The task is to find the biaxial strain in its plane that gives WAsBr (single layer) a minimum direct gap of 1.424 eV within 0.004 eV. Each run is an HSE06@PBE calculation in GPAW 26.7.0. All geometries come from an earlier relaxation with r2SCAN. Calculations can only be done at 0, +0.5, +1 and +2 %.

At +0.5 %, the first calculation gives 1.455 eV. That is too high, and one run does not show which way to go, so the second run is at 0 %. It gives 1.466 eV. A straight line through the last two runs reaches the target at about +1.91 %. The nearest available setting is +2 %, which gives 1.377 eV. Linearly, the last two runs point to about +0.94 %. The nearest setting is +1 %, and the calculation there gives 1.426 eV. That is within the tolerance, so the search stops here.